At which pressure does the lattice parameter c of SrHfAl2O6 (R32) reach 12.73 Å, within 0.01 Å? Calculations with r2SCAN in the unnamed code answer this. The calculations are limited to 0, 1.5, 3 and 4.5 GPa.

The run at 0 GPa comes first and gives 12.77 Å.

Because pressure usually shortens the lattice parameters, a result that is too high points to 1.5 GPa. That run gives 12.73 Å.

That is within tolerance, so no further run is needed. The search took two runs.